For ZnSnP2 (I-42d), I searched for the strain along [001] under uniaxial stress that gives a mean nearest-neighbour distance of 2.406 Å within 0.001 Å, using PBEsol in VASP. The setting can only take the values -3, -1.5, 0, +1.5 and +3 %.

Starting at −1.5 % gives 2.397 Å.

The value so far is too low. Since stretching a crystal usually moves its atoms apart, the next setting to try is +1.5 %, which gives 2.406 Å.

That is close enough to 2.406 Å to be within the tolerance, so no further runs are needed.